Ba2Fe2S2OF2 (I4/mmm): volume per atom controlled by strain along [001] under uniaxial stress

This entry determines the strain along [001] under uniaxial stress at which the volume per atom of Ba2Fe2S2OF2 (I4/mmm) reaches 17.25 Å³, within 0.02 Å³, using PBEsol calculations in VASP 6.6.1. The data cover the settings -3.6, -2.4, -1.2 and 0 % and no others.

The first run, at 0 %, gives 17.36 Å³.
At this point the value is too high. From physics, stretching a crystal usually gives it more volume, so -2.4 % comes next, with a result of 17.14 Å³.
The last two runs, joined by a straight line, point to roughly -1.2 %. -1.2 % is the closest setting available and yields 17.25 Å³.
The search is complete after three runs, since the result lies within the tolerance.